## Adjusting the pressure to set the density of AlNi3 (Cu3Au type)

We want to find the pressure at which AlNi3 (Cu3Au type) has a density of 9.28 g/cm³, give or take 0.10 g/cm³. The runs use r2SCAN in the unnamed plane-wave code. Keep in mind that calculations can be run only at -2, -1, 0, 3, 30, 50 and 75 GPa, so the answer has to be one of these settings.

Our starting point is 0 GPa, which gives 7.69 g/cm³. The result so far is too low, and pressure raises the density. On that basis the search continues with 3 GPa, which returns 7.80 g/cm³.

From the last two runs, a linear estimate gives about 43.4 GPa. At 50 GPa, the nearest available setting, the result is 9.10 g/cm³. Still short of the target, though the direction is right. A run at 75 GPa gives 9.61 g/cm³. Neither 50 GPa nor 75 GPa gives a result within the tolerance, although the target of 9.28 g/cm³ lies between them and they are adjacent among the available settings. The closer of the two is 50 GPa, with 9.10 g/cm³. Drawing a straight line between their results gives an estimate of about 58.8 GPa for the target.